We search for the pressure that brings the volume per atom of VPt (Pmma) to 13.41 Å³ within 0.02 Å³, using mBEEF in VASP. The available runs cover 0, 2.5, 5 and 10 GPa and no settings in between.

The search begins at 0 GPa, which gives 13.67 Å³. The current result is too high, and pressure lowers the volume per atom. The search therefore tries 5 GPa next and obtains 13.41 Å³. The result lies within the tolerance, which ends the search after two runs.